Here's the question. At what share of Br replaced by I does the maximum zone-centre vibration frequency of CsRbBrCl (P4mm) reach 113.6 cm⁻¹, within 0.8 cm⁻¹? We answer it with PBEsol calculations in the unnamed code. The choices are 0, 33.3, 66.7 and 100 %. Those are the only settings we can run.

Start with 33.3 %. It comes out at 119.5 cm⁻¹. The value is too high. To see which way it moves, we need a second run. At 0 % it's 125.3 cm⁻¹. Draw a straight line through the last two runs. It hits the target at about 67 %. The nearest setting we can use is 66.7 %. There we get 114.2 cm⁻¹. That is inside the tolerance. We end the search after three runs.